The goal is to find, among 15 films that contain zinc, one with an ionisation energy of 5.7 eV to within 0.1 eV. We compute the ionisation energy candidate by candidate, using HSE06 in VASP. Before any of these calculations, the crystal structures had been relaxed with PBEsol, which is another method.

So we start from what earlier calculations give for the band gap of each candidate:

```
candidate             crystal structure                     film  band gap (eV)
ZnBe3Se2S2(11-20)                   R3m                    9.0 Å            3.0
MgZnSe2(10-10)                   P6_3mc                    3.5 Å            3.6
MgZn2Te3(100)                         –  11 Å, Te at the surface            2.8
Zn3Hg3Se4S2(100)                      –   11 Å, S at the surface            1.9
Mg3ZnSnO5(100)                        –   9 Å, Sn at the surface            1.9
ZnCd3Se3S(010)                       Cm                   10.4 Å            2.6
Sr2Zn2SbAsF2(100)                     –   8 Å, Sb at the surface            1.1
Ca6Zn4S5F10(11-20)                    –  10 Å, Zn at the surface            3.8
ZnCdSnO4(010)                         –  10 Å, Zn at the surface            2.5
ZnCdSe2(010)                         Cm                    6.2 Å            2.9
LaZnSbO(100)                          –   8 Å, Sb at the surface            1.2
SrZnAsF(100)                          –   8 Å, As at the surface            1.8
Zn7Al7As2P5S7(11-20)                  –  13 Å, As at the surface            2.5
ZnTe(110)                   zinc blende                    6.4 Å            2.2
Zn2SeS(11-20)                       R3m                    7.8 Å            3.3
```

Because earlier results for films that contain zinc show a larger band gap mostly paired with a higher ionisation energy, the band gap guides which candidate to try.

Starting with MgZnSe2(10-10), we get an ionisation energy of 6.6 eV.

That is too high, so a crystal with a smaller band gap comes next: ZnBe3Se2S2(11-20), with a band gap of 3.0 eV. It gives 6.4 eV.

The result exceeds the target, and the search turns to a smaller band gap. The choice is ZnCd3Se3S(010), at 2.6 eV, which yields 6.4 eV.

The value is too high. A crystal with a smaller band gap is taken next, ZnTe(110) (2.2 eV), and gives 5.7 eV.

That matches 5.7 eV, so the search ends here after four runs.